# Biaxial strain in the (001) plane as a control on the mean nearest-neighbour distance of HfTiPb2O6 (Pmm2)

For HfTiPb2O6 (Pmm2), the goal is a mean nearest-neighbour distance of 2.0502 Å within 0.0007 Å, and the biaxial strain in the (001) plane that gives it is sought through PBEsol calculations in GPAW 26.7.0. The available settings were limited to 0, +0.8, +1.6 and +2.4 %.

At 0 %, the first run yields 2.0407 Å. With the value too low, the choice of the next setting follows from the fact that stretching a crystal usually moves its atoms apart. It is +1.6 %, with a result of 2.0504 Å.

Here the target of 2.0502 Å is met within the tolerance, after two runs in total. By interpolating between the runs, the setting that gives exactly 2.0502 Å comes to about +1.567 %.